The goal is a volume per atom of 11.66 Å³ for Sc2AlBiO6 (R3), within 0.01 Å³. We look for the strain along [0001] under uniaxial stress that gives it. The runs use PBEsol in Quantum ESPRESSO. Nothing between the listed points is computed. The available settings are -2, -1, 0, +1 and +2 %.

Start with +2 %. The value comes out at 11.89 Å³. Right now we are too high. From physics, stretching a crystal usually gives it more volume. So the next run should use +1 %. That run gives 11.83 Å³. Draw a straight line through the last two runs. It hits the target at about -1.8 %. The nearest setting we can use is -2 %, and it gives 11.67 Å³. This is close enough to 11.66 Å³. We are done, after three runs.